**Finding which of the crystals of space group R3m that contain phosphorus reach a wanted transverse speed of sound**

The question is which of 11 crystals of space group R3m that contain phosphorus has a transverse speed of sound within 0.06 km/s of 3.50 km/s. Calculations with PBEsol in VASP are made for one candidate after another.

The mean atomic mass of each candidate is already known and listed below.

```
candidate,mean atomic mass (u)
Al5Sb3P2,56.2
Al2In3P5,55.3
Ga5Sb3P2,77.6
B12AsP,16.8
Al4As3P,45.5
In5Sb3P2,100.1
Al3Ga2As3P2,50.7
Al3B2As3P2,38.9
AlIn4As2P3,72.9
InSiP,58.0
GaIn3Sb2P2,90.0
```

Earlier results for crystals of space group R3m that contain phosphorus point to a relation between mean atomic mass and transverse speed of sound. A higher mean atomic mass mostly comes with a lower transverse speed of sound. The search is guided by this relation.

The first candidate is In5Sb3P2. Its transverse speed of sound comes out as 2.04 km/s. Since the result is too low, Ga5Sb3P2 is chosen next for its lower mean atomic mass of 77.6 u. It yields 2.66 km/s. A straight line through the last two results puts the target at a mean atomic mass of about 47.1 u. Of the crystals left, Al4As3P comes nearest (45.5 u) and gives 3.47 km/s. This crystal is therefore the one that was sought.